Our target is a volume per atom of 15.375 Å³ for Si2GeC (P3m1), with a tolerance of 0.010 Å³. The quantity to vary is the strain along [11-20] under uniaxial stress. Calculations are done with PET-OMat-S in UPET. The allowed settings are 0, +0.8, +1.6 and +2.4 %, and no others.

Step 1: run at 0 %. The value is 15.225 Å³.

We have a value that is too low. It is known that stretching a crystal usually gives it more volume. That points the search toward +1.6 %. With +1.6 % we obtain 15.374 Å³. That is close enough to 15.375 Å³. No further run is needed.